A density of states near the Fermi level of 0.73 states/eV per atom, to within 0.03 states/eV per atom, is sought among 12 crystals that contain vanadium. Each candidate in turn is calculated with PBEsol in CP2K.

Values of the mean nearest-neighbour distance for all candidates, obtained in earlier calculations, are collected in the table below.

```
candidate	structure	mean nearest-neighbour distance (Å)
TaVRu2	P4/mmm	2.6069
VP	NiAs type	2.3749
NbVN2	P3m1	1.8987
TiVCN	R3m	2.0716
ZrVC2	P-6m2	2.1262
HfVN2	R3m	1.9886
VMoN2	Pmm2	2.0946
VNi2Si	Heusler	2.4463
V6SiGe	P-6m2	2.5522
V2PC	P6_3/mmc	2.1404
VMoSi	half-Heusler	2.5033
VPdTe2S2	P2/m	2.4515
```

Earlier results for crystals that contain vanadium show that those with a larger mean nearest-neighbour distance mostly have a higher density of states near the Fermi level. This trend, which holds for crystals that contain vanadium, guides the choice of candidates.

For VP, the first candidate, the density of states near the Fermi level comes out at 0.62 states/eV per atom. This is too low, so the next candidate has a larger mean nearest-neighbour distance: VPdTe2S2, with 2.4515 Å. It gives 0.64 states/eV per atom. The result is below the target, which points to a crystal with a larger mean nearest-neighbour distance. VMoSi, whose mean nearest-neighbour distance is 2.5033 Å, gives 1.13 states/eV per atom. The search was closed after three runs without a match. On the results so far and the rule guiding the search, the crystal sought should have a mean nearest-neighbour distance between 2.4515 Å and 2.5033 Å, yet none of the untried candidates falls within that interval. The closest value found was that of VPdTe2S2, at 0.64 states/eV per atom.